Using VASP with LMBJ, the minimum direct gap was computed candidate by candidate to find which of 11 crystals that contain oxygen comes to 5.116 eV within 0.200 eV. The geometries used here come from an earlier relaxation with r2SCAN. The table that follows gives the mean atomic mass of each candidate, known in advance.

```json
[
  {"candidate": "Zr3HfO8 (R-3m)", "mean atomic mass (u)": 48},
  {"candidate": "BeO (wurtzite)", "mean atomic mass (u)": 13},
  {"candidate": "Sc2O3 (C2/m)", "mean atomic mass (u)": 28},
  {"candidate": "Si2GeSnO8 (Cmmm)", "mean atomic mass (u)": 31},
  {"candidate": "Al2O3 (C2/m)", "mean atomic mass (u)": 20},
  {"candidate": "MgZn3O4 (P-4m2)", "mean atomic mass (u)": 36},
  {"candidate": "BaO (P6_3/mmc)", "mean atomic mass (u)": 77},
  {"candidate": "CaZn3O4 (R-3m)", "mean atomic mass (u)": 38},
  {"candidate": "MgAl2O4 (spinel)", "mean atomic mass (u)": 20},
  {"candidate": "Lu2O3 (C2/m)", "mean atomic mass (u)": 80},
  {"candidate": "HfSi2SnO8 (Cmmm)", "mean atomic mass (u)": 40}
]
```

Since, for crystals that contain oxygen, a higher mean atomic mass has mostly been found together with a smaller minimum direct gap, this trend served as a guide for the choice. The search opens with HfSi2SnO8, whose minimum direct gap comes out at 4.672 eV. Below target. Next is MgZn3O4, chosen for its lower mean atomic mass (36 u), with the result 3.177 eV. The result for MgZn3O4 moved away from the target, contrary to the rule of thumb, so the mean atomic mass is evidently not all that counts. Since the value is below the target, the next choice is BeO, whose mean atomic mass is lower at 13 u. The result is 9.850 eV. A linear estimate from the last two results places the target near a mean atomic mass of 29 u, so Sc2O3, at 28 u the closest among those left, is calculated next. It yields 5.291 eV. The search thus ends with this crystal, which meets the target within the tolerance.